**Finding the biaxial strain in the (001) plane at which Y3NbO7 (Cmcm) has the density we want**

Here is the question. At which biaxial strain in the (001) plane does the density of Y3NbO7 (Cmcm) reach 5.40 g/cm³, within 0.01 g/cm³? We answer it with r2SCAN calculations in the unnamed code. There are runs at 0, +0.8, +1.6 and +2.4 %. Those are the only settings we can use.

Start with +1.6 %. The value comes out at 5.34 g/cm³. The value came out too low. What we know is that stretching a crystal usually lowers its density. So +0.8 % is the sensible next step. It gives 5.40 g/cm³. This is close enough to 5.40 g/cm³. We are done, after two runs.